The elastic constant C12 of crystals that contain cadmium: finding a suitable crystal

Our task is to find, among 8 crystals that contain cadmium, a crystal whose elastic constant C12 equals 122.8 GPa within 4.0 GPa. Calculations with LDA in Quantum ESPRESSO are carried out for one candidate at a time.

The table below lists the mean nearest-neighbour distance of the candidates, as obtained in earlier calculations.

```
candidate,structure,mean nearest-neighbour distance (Å)
CdTe,rock salt,2.96
CdO,rock salt,2.32
MgCd2Te2Se,P3m1,2.69
CdTe,wurtzite,2.78
GaInCdTe4,I-4,2.66
BeCd2Te2Se,P3m1,2.55
ZnCd2HgTe4,P-4m2,2.72
ZrCdO3,R-3,2.07
```

Among crystals that contain cadmium, a larger mean nearest-neighbour distance has mostly gone together with a lower elastic constant C12 in earlier results. We use this tendency to choose among the candidates.

For CdTe (rock salt), the first candidate, the elastic constant C12 is found to be 37.3 GPa. This is too low, so a crystal with a smaller mean nearest-neighbour distance is taken next: BeCd2Te2Se, with a mean nearest-neighbour distance of 2.55 Å. It gives 42.1 GPa. The result falls short of the target. We therefore turn to ZrCdO3, whose mean nearest-neighbour distance is smaller at 2.07 Å, and obtain 176.0 GPa. Joining the last two results by a straight line, we expect the target at a mean nearest-neighbour distance of roughly 2.26 Å. Among the candidates left, CdO (2.32 Å) is nearest, and its result is 124.6 GPa. This meets the requirement, and the search is complete after four runs.